At which biaxial strain in the (0001) plane does WTeSe (P-6m2) have a minimum direct gap of 0.40 eV, within 0.02 eV? The calculations below, done with vdW-DF-cx in SIESTA, answer this. The crystal structures had been relaxed with PBE+D3(BJ) before these calculations. The setup allows runs at 0, +1, +2 and +3 % and at no other settings.

Run one, at 0 %: 0.64 eV. With the first run at the limit of the range giving a value that was too high, every remaining setting lies on one side of it. Next in line was +2 %, which gave 0.40 eV. This meets the target of 0.40 eV within the tolerance, and the search stops after two runs.